For CaYAl8 (Cmmm), we searched for the strain along [010] under uniaxial stress that brings the volume per atom to 20.132 Å³, allowing a deviation of 0.008 Å³, using PET-OMAD-S as implemented in UPET. Runs are available at -1.2, 0, +1.2 and +2.4 % and at no other settings.

At 0 %, the starting point, the result is 20.065 Å³. The value so far is too low. Since stretching a crystal usually gives it more volume, the next run moved to +2.4 %, which gave 20.148 Å³. The runs at 0 % and +2.4 % bracket the target. At +1.2 %, in between them, we obtain 20.107 Å³. Between +1.2 % and +2.4 %, two neighbouring settings, the result passes through 20.132 Å³, yet neither run is within the tolerance. We therefore report +2.4 % as the closest, at 20.148 Å³, and note that linear interpolation gives about +1.9 %.

For reference, every run discussed so far is collected below in the order it was made.

```
strain (%)  volume per atom (Å³)
0                         20.065
2.4                       20.148
1.2                       20.107
```